Runs with PBEsol in Quantum ESPRESSO search for the biaxial strain in the (0001) plane that brings the minimum direct gap of Al3GaO6 (R3) to 4.321 eV, within 0.030 eV. The available settings are -1, 0, +1 and +2 %, and nothing in between can be run.

A first calculation at -1 % returns 5.016 eV.

Already at an end of the range, the first run gave a value that is too high. That leaves settings on one side only. Next is +1 %, which gives 4.608 eV.

A straight line through the last two runs reaches the target near +2.4 %. The nearest available setting is +2 %, which gives 4.337 eV.

This lies within the tolerance. Done in three runs.